We searched for the share of Ga replaced by Al at which Ga2HgSe2 (R-3m) had a lattice parameter b of 3.727 Å, allowing a deviation of 0.001 Å. All runs used PBEsol in VASP. We could only run calculations at 0, 25, 50, 75 and 100 %, so we limited the search to these settings.

The first run, at 75 %, gave 3.722 Å.

The result was too low. With only one point we could not know which way to go, so a second run at 50 % followed. It gave 3.729 Å.

The search finished with no match. Between the neighbouring settings 50 % and 75 % the result passed through the target of 3.727 Å, but neither run came within the tolerance. The closer of the two was 50 %, which gave 3.729 Å. A straight line through both results reached the target at about 57 %.